### Adjusting the biaxial strain in the (0001) plane to set the band gap of AlInP2 (P3m1)

Using HSE06@PBE in GPAW 26.7.0, we look for the biaxial strain in the (0001) plane that gives AlInP2 (P3m1) a band gap of 2.00 eV, within 0.01 eV. The geometry of each crystal comes from an earlier relaxation with PBE, which is a different method from the one used here. Only a discrete set of settings can be examined here, namely -0.5, 0, +0.5 and +1 %.

We begin at 0 % and obtain 2.03 eV. Too high, then. To learn which way the value moves, a second run is made at +0.5 %, yielding 2.00 eV. This is close enough to the target, and no further run is needed.